Which of 9 crystals of space group P3m1 that contain silicon has an elastic constant C13 of 145 GPa, within 5 GPa? To answer this, we calculate the elastic constant C13 of one candidate after another with PET-OMat-S in UPET 0.3.1.

The table below lists the formation energy of the candidates, as obtained in earlier calculations.

```
candidate,formation energy (eV/atom)
SiGe2Pb3,0.323
Co2Ni6Si3Ge,-0.403
Si4GeSnC4,0.277
CoNi2PtSi2,-0.484
Si3PbC4,0.370
Si2SnC5,0.807
CoNi2Mo2Si4,-0.090
Si3Ge4Pb,0.150
Si2Ge3Sn3,0.137
```

Earlier results for crystals of space group P3m1 that contain silicon show that those with a higher formation energy mostly have a lower elastic constant C13. This guides the choice of the next candidate. The first candidate is Si2SnC5. Its elastic constant C13 comes out as 99 GPa. This is too low, so a crystal with a lower formation energy is taken next: Si3PbC4, with a formation energy of 0.370 eV/atom. It gives 59 GPa. Contrary to the guide, the value for Si3PbC4 departs from the target. The formation energy does not account for everything, and the search is continued. As the result is too low, we proceed to Co2Ni6Si3Ge, whose formation energy of -0.403 eV/atom is lower. The calculation gives 112 GPa. Too low a value calls for a lower formation energy. The next candidate is CoNi2PtSi2, at -0.484 eV/atom, and it yields 148 GPa. The result matches the target of 145 GPa within the tolerance, so this is the crystal we were looking for.